We have 10 crystals of space group P4/mmm that contain cobalt. We look for one with a density of states near the Fermi level of 0.664 states/eV per atom, within 0.020 states/eV per atom. Each candidate is calculated separately with LDA, using the unnamed code.

Each candidate's mean nearest-neighbour distance is known from earlier calculations and is shown in the table.

```
candidate  mean nearest-neighbour distance (Å)
In2CoCu                                  2.666
Sc2GaCo                                  2.695
Al2CoNi                                  2.432
Fe5Co4Pd                                 2.410
Fe5Co4Pt                                 2.411
CoCuAg2                                  2.659
Mn4FeCo3                                 2.391
MnFe5Co4                                 2.383
Mn4Co3Ni                                 2.413
Fe5Co4Ni                                 2.391
```

What do earlier results tell us? For crystals of space group P4/mmm that contain cobalt, the density of states near the Fermi level is mostly lower when the mean nearest-neighbour distance is larger. We pick candidates with this in mind. Start with CoCuAg2. Its density of states near the Fermi level is 0.899 states/eV per atom. The value is above the target. The next candidate should have a larger mean nearest-neighbour distance. We take Sc2GaCo, whose mean nearest-neighbour distance is 2.695 Å. The result is 0.661 states/eV per atom. This crystal meets the target of 0.664 states/eV per atom. We stop after two runs.